Target formation energy among crystals that contain gallium

Target: a formation energy of -0.776 eV/atom ± 0.080 eV/atom, sought among 13 crystals that contain gallium. Each candidate is a separate SevenNet-l3i5 calculation in SevenNet.

Earlier calculations give the following values of mean nearest-neighbour distance for the candidates:

<table>
<tr><th>candidate</th><th>structure</th><th>mean nearest-neighbour distance (Å)</th></tr>
<tr><td>GaIn5Sb5P</td><td>Cm</td><td>2.720</td></tr>
<tr><td>Al3GaIn2As3N3</td><td>Cm</td><td>2.098</td></tr>
<tr><td>Ga2FePt</td><td>P4/mmm</td><td>2.551</td></tr>
<tr><td>Sr3Ga</td><td>Fm-3m</td><td>3.650</td></tr>
<tr><td>Ga3AlAs4</td><td>P3m1</td><td>2.485</td></tr>
<tr><td>MgGa3InCdO8</td><td>R3m</td><td>2.046</td></tr>
<tr><td>AlGa3Sb2As2</td><td>P-4m2</td><td>2.573</td></tr>
<tr><td>Zn4GaCuO6</td><td>P2/m</td><td>2.027</td></tr>
<tr><td>Al3Ga3As5P</td><td>Cm</td><td>2.448</td></tr>
<tr><td>Ga3AlN4</td><td>P3m1</td><td>1.940</td></tr>
<tr><td>LiGaO2</td><td>R-3m</td><td>2.062</td></tr>
<tr><td>NbGaO4</td><td>P2/c</td><td>1.946</td></tr>
<tr><td>GaHg2</td><td>P-62m</td><td>3.024</td></tr>
</table>

The choice was guided by earlier results for crystals that contain gallium: where the mean nearest-neighbour distance is larger, the formation energy is mostly higher as well. The first candidate is AlGa3Sb2As2, with a formation energy of -0.232 eV/atom. The value is above the target, so Al3GaIn2As3N3 is chosen for its smaller mean nearest-neighbour distance of 2.098 Å. Its result is -0.261 eV/atom. With the result too high, the next choice is Ga3AlN4, which has a smaller mean nearest-neighbour distance (1.940 Å). The calculation gives -0.742 eV/atom. The result lies within the tolerance, which makes this the crystal being looked for.